At which biaxial strain in the (0001) plane does the volume per atom of Al7As6P (R3m) come to 22.966 Å³? The tolerance is 0.070 Å³. To answer this, I ran r2SCAN calculations in VASP. The set of possible settings is -1, 0, +1 and +2 %, and no others can be run.

At +1 %, the first run gives 22.838 Å³. So far the result is too low. Since stretching a crystal usually gives it more volume, the next setting should be +2 %. The run with +2 % gives 23.185 Å³. The settings +1 % and +2 % are neighbours. The target of 22.966 Å³ lies between their results. Neither result is within the tolerance. The closest one is +1 %, with 22.838 Å³. A straight line between the two results reaches the target at about +1.4 %.